**Tuning the density of states near the Fermi level of WMo2 (Fmmm) by thickness of a film with (010) faces**

This section searches for the thickness of a film with (010) faces that brings the density of states near the Fermi level of WMo2 (Fmmm) to 0.690 states/eV per atom, within 0.010 states/eV per atom. All runs use r2SCAN in VASP 6.6.1. The calculations are possible at 4.4, 6.7, 8.9 and 11.1 Å and at no other setting.

We start at 8.9 Å and obtain 0.840 states/eV per atom.

This is too high, and one run does not show which way to move, so we make a second run at 6.7 Å. It gives 0.842 states/eV per atom.

We reverse the direction and run at 11.1 Å, on the other side, which gives 0.695 states/eV per atom.

Since the value is within the tolerance, the search ends.